Here is how I searched the 11 crystals of space group P4/mmm for one with a c-axis Drude plasma energy of 5.73 eV, to within 0.09 eV. Each c-axis Drude plasma energy was calculated separately with r2SCAN in the unnamed code.

The following table gives the Fermi velocity of all the candidates, as found in earlier calculations.

```
candidate,mean Fermi velocity (×10⁵ m/s)
Al2PtMo,3.1
Co2RuMo,3.7
NbW3,8.1
La2CdCu,3.6
AgRh3,4.1
Ti3W,3.0
TaAl2W,5.3
NiAgRu2,3.4
NbRuMo2,3.9
Ti2CuW,3.4
AlCuRh2,2.9
```

For crystals of space group P4/mmm, earlier results show the Fermi velocity and c-axis Drude plasma energy mostly rise together: where the Fermi velocity is higher, the c-axis Drude plasma energy is mostly higher as well. That guided the choice.

For NbRuMo2, the first one I calculated, the result was 6.18 eV. Being too high, the result pointed to a crystal with a lower Fermi velocity. That was NiAgRu2, at 3.4 ×10⁵ m/s, with a result of 4.82 eV. The last two results, joined by a straight line, point to a Fermi velocity of about 3.7 ×10⁵ m/s. Among the remaining crystals Co2RuMo is closest, with 3.7 ×10⁵ m/s, and it gave 5.78 eV. That makes this crystal the one being looked for, and the search stops here.